This page records a search among 9 crystals that contain arsenic for an effective electron mass of 0.327 mₑ, with a tolerance of 0.030 mₑ. Each candidate is calculated in turn with PBEsol in VASP. Earlier calculations give the following band gaps for the candidates.

```
candidate      structure  band gap (eV)
LiHgAs3O6             R3           2.06
SrLa3As3S          P-6m2           0.62
CdSiAs2            I-42d           0.58
Cd2Si2SbAs3           C2           0.32
Y2AsPO8            I-4m2           4.22
BaAlAsO3F2         P-62c           2.31
Al2B2Sb2AsP          R3m           0.57
Al3Ga2InAs3P3         P1           1.05
Mg4AsCl5           P-62m           2.47
```

In earlier work on crystals that contain arsenic, the effective electron mass has generally been larger where the band gap is larger, so we pick candidates with that in mind.

The search begins with SrLa3As3S, giving 0.895 mₑ. Since the value is too high, a crystal with a smaller band gap comes next. That is Al2B2Sb2AsP, at 0.57 eV, and it yields 0.317 mₑ. That makes this the crystal we were after, and the search is complete.